Using Quantum ESPRESSO with PBE, candidates from 9 crystals that contain titanium are calculated one by one until the maximum zone-centre phonon frequency without LO shift matches 688.5 cm⁻¹ within 20.0 cm⁻¹. Below, the known mean atomic mass of each candidate is listed:

| candidate | mean atomic mass (u) |
|---|---|
| TiSiO4 (P-42_1m) | 23.32 |
| TiPdGe (P4/nmm) | 75.64 |
| ZrTi2 (P6/mmm) | 62.32 |
| TiNiGe (half-Heusler) | 59.73 |
| TiPtGe (half-Heusler) | 105.19 |
| Ba2HfTiO6 (Fm-3m) | 59.70 |
| TiCoAs (half-Heusler) | 60.57 |
| TiSn3O8 (I-42m) | 44.33 |
| TiTaCo2 (P4/mmm) | 86.67 |

For crystals that contain titanium, the mean atomic mass and the maximum zone-centre phonon frequency without LO shift mostly move in opposite directions in earlier results, with a higher mean atomic mass going with a lower maximum zone-centre phonon frequency without LO shift. The choice below follows this.

First, TiNiGe is calculated, giving 274.8 cm⁻¹.

Since the result is too low, we pick a crystal with a lower mean atomic mass, namely TiSiO4 (23.32 u), and get 835.3 cm⁻¹.

Since the result is too high, we pick a crystal with a higher mean atomic mass, namely TiSn3O8 (44.33 u), and get 683.8 cm⁻¹.

Here the search ends, since this is the crystal we wanted.